We want to find the biaxial strain in the (0001) plane at which Li2TaNbS6 (R3) has an in-plane stress of -1.919 GPa, with a tolerance of 0.200 GPa. To do this, we run PBE calculations in the unnamed plane-wave code at several settings. The available settings are -2, -1, +1 and +2 %. Any answer therefore has to be one of these values.

At +2 %, the starting point, the calculation yields 1.791 GPa. The result so far is too high. Since more stretching needs more tensile stress, the next setting should lie on the side that corrects this, so we ran +1 %, which gave 0.917 GPa. A linear estimate from the last two runs puts the target at roughly -2.2 %. The nearest setting available is -2 %, and the run there yields -1.971 GPa. This meets the target within the tolerance, and the search stops here. All together, three runs were made.